Searching crystals that contain manganese for a target net spin moment per atom

The task: find one of 13 crystals that contain manganese whose net spin moment per atom is 0.431 μB, within 0.050 μB. We calculate candidates one by one with PBE+U in VASP 6.6.1.

Earlier work gives us the volume per atom for all candidates. The table collects them.

| candidate | structure | volume per atom (Å³) |
|---|---|---|
| Li2VMnF10 | P-1 | 14.8 |
| SrMn2O4 | Pnma | 11.9 |
| Ba3MnCoO6 | R-3c | 14.9 |
| Sr2MnGa3O8 | P2_1 | 15.0 |
| Ti2MnAg6F18 | P-3m1 | 15.9 |
| Cs5Mn2FeO6 | I-42d | 24.4 |
| V5MnO9F3 | Amm2 | 11.4 |
| Mn2Ni2OF6 | Fd-3m | 11.9 |
| Mn3O4F2 | Pnnm | 11.1 |
| V8Mn2O15F5 | Amm2 | 11.1 |
| MnFeAg2O3 | P2_12_12_1 | 15.5 |
| Gd3MnAlS7 | P6_3 | 21.3 |
| Na2MnSi2O6 | Fdd2 | 13.8 |

We draw on earlier results for crystals that contain manganese. In these, a larger volume per atom mostly means a smaller net spin moment per atom. That steers the choice.

Candidate one is Mn3O4F2. The calculation gives 1.222 μB. Above the target. Next comes Gd3MnAlS7, with a larger volume per atom of 21.3 Å³. It gives 0.000 μB. Too low. MnFeAg2O3 has a smaller volume per atom, 15.5 Å³. Its result is 0.143 μB. Below the target. Next comes SrMn2O4, with a smaller volume per atom of 11.9 Å³. It gives 1.143 μB. A straight line through the two latest results points to a volume per atom near 14.5 Å³. The remaining candidate closest to this is Li2VMnF10 (14.8 Å³). The calculation yields 0.286 μB. We draw a straight line through the last two points. It predicts the target near a volume per atom of 14.3 Å³. The closest remaining candidate is Na2MnSi2O6 (13.8 Å³). Its result is 0.455 μB. This crystal fits the target of 0.431 μB. We end the search here.